At what strain along [001] under uniaxial stress does GaBi (zinc blende) have a mean nearest-neighbour distance of 2.747 Å, within 0.001 Å? Calculations with r2SCAN in GPAW 26.7.0 answer this. The data cover the settings -1.6, -0.8, 0, +0.8 and +1.6 % and no others.

At -0.8 %, the starting point, the result is 2.743 Å. It is known that stretching a crystal usually moves its atoms apart. With the current value too low, the next run uses +0.8 % and yields 2.748 Å.

The search is complete after two runs, since the result lies within the tolerance. For exactly 2.747 Å, interpolating between runs gives a setting of about +0.480 %.